Which of 14 crystals that contain gallium has an elastic constant C33 of 338.4 GPa, within 10.0 GPa? We calculate the elastic constant C33 with PBEsol in the unnamed code, one candidate at a time.

Earlier calculations give the volume per atom of each candidate:

```
candidate,structure,volume per atom (Å³)
Ga3InN4,P3m1,12.36
GaCo3Ge2,P6/mmm,13.43
Ga2O3,R-3,10.17
Ga2CdS4,I-4,22.18
GaInAg2Se4,I-4,25.76
GaB3As4,P3m1,15.52
Ga4BSb2As3,R3m,22.82
GaCuHg2S4,I-4,21.51
Sc2GaN3,P-3m1,10.55
CaGaAsO,P6_3mc,18.59
Al4GaN5,R3m,10.66
Mg2GaAgTe4,I-42m,31.57
AlGa3Cd4As4S4,R3m,23.56
Al4GaSb5,R3m,29.06
```

Earlier results for crystals that contain gallium show that those with a larger volume per atom mostly have a lower elastic constant C33. We use this to guide the choice.

The first candidate is Al4GaN5. It gives 428.1 GPa. Too high. A larger volume per atom should help, so we try GaB3As4 (15.52 Å³) and get 295.2 GPa. A linear estimate from the last two results points to a volume per atom of about 13.94 Å³. We take GaCo3Ge2, at 13.43 Å³ the closest remaining candidate, and obtain 335.4 GPa. The result lies within the tolerance of the target, which makes this the crystal we seek.